## Finding the biaxial strain in the (0001) plane that gives Nb2W2Te3Se5 (P3m1) a target density

I searched for the biaxial strain in the (0001) plane at which the density of Nb2W2Te3Se5 (P3m1) comes to 8.02 g/cm³, with a tolerance of 0.01 g/cm³, running rev-vdW-DF2 in VASP 6.6.1. The only settings I can do runs at are -0.5, 0, +0.5 and +1 %.

My first run was at +0.5 %, which gives 7.95 g/cm³. The result so far is too low, and stretching a crystal usually lowers its density. That points to 0 %, and the run there gave 8.02 g/cm³. That is within the tolerance, so I stopped there.